Au5Sn (R32): the biaxial strain in the (11-20) plane that gives a chosen mean nearest-neighbour distance

At which biaxial strain in the (11-20) plane does the mean nearest-neighbour distance of Au5Sn (R32) come to 2.84 Å? The tolerance is 0.01 Å. Runs are done with PET-MAD-S 1.6 in UPET. The available settings are -4.5, -3, -1.5 and 0 %. No others can be run.

The search starts at 0 %, which gives 2.95 Å. The value so far is too high. It is known that stretching a crystal usually moves its atoms apart. So the next setting is -1.5 %. It gives 2.92 Å. By a straight line through the last two results, the target lies near -5.5 %. -4.5 % is the closest setting available. It yields 2.84 Å. The target was 2.84 Å. This result is within the tolerance. No further runs are needed.